### Strain along [001] under uniaxial stress needed for a given volume per atom in Mg2SiO4 (Imma)

Calculations with PBEsol, run in VASP 6.6.1, were used to find the strain along [001] under uniaxial stress that brings the volume per atom of Mg2SiO4 (Imma) to 9.634 Å³, allowing a deviation of 0.005 Å³. For this question the available runs cover -1, -0.5, 0, +0.5 and +1 % only.

The first run, at +0.5 %, gives 9.683 Å³.

The value so far is too high, and since stretching a crystal usually gives it more volume, the next setting to try is −0.5 %, which gives 9.632 Å³.

This result lies within the tolerance, and the search ends.